### The Young's modulus of crystals that contain silver: looking for a match

Which of 15 crystals that contain silver has a Young's modulus of 19 GPa, within 3 GPa? We calculate the Young's modulus with SevenNet-0 in SevenNet, one candidate at a time.

The table below gives the volume per atom for each candidate, taken from earlier calculations.

```
candidate           volume per atom (Å³)
Ba2Cu3AgO4 (C2/m)                 17.730
Cu3Ag3Sn2 (Pm)                    16.973
LaAgO2 (R-3m)                     19.813
CoCu6Ag (P4/mmm)                  12.552
NaNb2AgO6 (R3)                    12.731
Na2CuAgO4 (Amm2)                  14.952
TiAg3 (Cu3Au type)                17.649
Al4NiAg3 (R-3m)                   15.788
Li2MgAg (Pmma)                    18.053
LiTaNbAgO6 (R3)                   12.044
AgAu5Sn6 (P-3m1)                  23.928
NaAg4P2 (R-3m)                    19.361
YTlAgAuO4 (P-6m2)                 17.140
Ba2InAgO4 (P4/mmm)                19.544
KNaAg2Se2 (Cm)                    27.992
```

Earlier results show that, for crystals that contain silver, the Young's modulus is mostly lower where the volume per atom is larger. This is the rule we use to pick candidates.

1. The search opens with TiAg3, whose calculated Young's modulus is 59 GPa.
2. Too high. The next candidate should have a larger volume per atom, so we pick AgAu5Sn6, with 23.928 Å³, and get 21 GPa.

This is the crystal we were looking for.